**Looking through crystals that contain magnesium for a set value of longitudinal speed of sound**

Which of these 11 crystals that contain magnesium comes to a longitudinal speed of sound of 6.8 km/s within 0.1 km/s? Candidates are taken one at a time, with MACE-MPA-0 calculations in MACE.

From earlier work, the mean nearest-neighbour distance of each candidate is as follows.

\begin{tabular}{lr}
\hline
candidate & mean nearest-neighbour distance (Å) \\
\hline
MgCuSeS (P3m1) & 2.3791 \\
MgAl4CdS8 (F-43m) & 2.4433 \\
Mg2SiGeO6 (R3) & 1.8667 \\
Mg2NbGeO6 (R3) & 1.9741 \\
MgHfO3 (R3c) & 2.0455 \\
LiMg2Ga (Heusler) & 2.8857 \\
Mg2HfSiO6 (R3) & 1.8959 \\
Mg2SiSnAs4 (C2) & 2.4886 \\
Mg6CdO7 (R-3m) & 2.1448 \\
MgGeN2 (P3m1) & 1.8958 \\
MgCu3O4 (Pm-3m) & 2.1187 \\
\hline
\end{tabular}

As a guide: in earlier results for crystals that contain magnesium, a larger mean nearest-neighbour distance usually came with a lower longitudinal speed of sound.

The calculation for MgGeN2, the first candidate, gives 7.3 km/s. Above target, hence a candidate with a larger mean nearest-neighbour distance: MgHfO3, with 2.0455 Å, giving 6.3 km/s. By a linear estimate the target sits at a mean nearest-neighbour distance of about 1.9707 Å, so the next candidate is Mg2NbGeO6, with 1.9741 Å, the nearest of those left. Result: 6.8 km/s. This is the crystal we were looking for, so the search stops here.